The question addressed here is what biaxial strain in the (0001) plane gives ZnS (R3m) a mean nearest-neighbour distance of 2.3432 Å, to within 0.0002 Å. Each step is a calculation with r2SCAN, carried out in VASP. The available settings are limited to 0, +1.5, +3 and +4.5 %.

The search begins at +4.5 %, which yields 2.3438 Å. The current value is too high, and stretching a crystal usually moves its atoms apart. The search therefore continued with +1.5 %, which produced 2.3395 Å.

With +1.5 % and +4.5 % on either side of the target, +3 % is chosen in between, yielding 2.3432 Å. The result falls within the tolerance, which completes the search.